In this example, the question is at which biaxial strain in the (100) plane the volume per atom of Cd3HgTe3S (Pm) reaches 31.653 Å³, within 0.030 Å³. To answer it, we run calculations with Stillinger-Weber in LAMMPS. In this tutorial, the only settings we can run are -0.5, 0, +0.5 and +1 %.

As a first run, we take 0 %. This gives 31.454 Å³.

So far the value is too low. Since stretching a crystal usually gives it more volume, the next setting should lie on the side this points to, so we try +0.5 %. It gives 31.647 Å³. This result is close enough to the target of 31.653 Å³, and the search stops here after two runs.